**BP (zinc blende): setting the isotopically pure lattice thermal conductivity at 300 K by changing the pressure**

This search looks for the pressure at which the isotopically pure lattice thermal conductivity at 300 K of BP (zinc blende) comes to 595.4 W/(m K), within 7.0 W/(m K). Each run uses PET-MAD-S 1.6 in UPET 0.3.1. Only the values 0, 2, 4, 6 and 8 GPa can be sampled in the calculations.

The starting point is 0 GPa. It gives 498.8 W/(m K). Run one used the outermost setting, and the value came out too low. The remaining settings are all on one side. The search moved to 2 GPa. This run gave 530.0 W/(m K).

A linear estimate from the last two runs puts the target near 6.2 GPa. The closest setting is 6 GPa. It gives 596.2 W/(m K). The result is within the tolerance, so the search stops. In total we made three runs.